**Finding the biaxial strain in the (0001) plane that gives MgRh6P4 (P-6m2) a target volume per atom**

We want to find the biaxial strain in the (0001) plane that brings the volume per atom of MgRh6P4 (P-6m2) to 13.84 Å³, give or take 0.02 Å³, using r2SCAN in VASP. Runs can be done at -1, 0, +1 and +2 %, but not at any setting in between or beyond.

The first run, at 0 %, gives 13.73 Å³. The current result is too low. Given that stretching a crystal usually gives it more volume, the setting +2 % is the sensible next step, and it yields 13.94 Å³. Drawing a straight line through the last two points puts the target near +1.0 %, so we run at +1 %, the closest setting available, and get 13.84 Å³. That is close enough to the target of 13.84 Å³, so the search ends after three runs.

All runs from this study are collected in the following table, from first to last.

```
strain (%),volume per atom (Å³)
0,13.73
2,13.94
1,13.84
```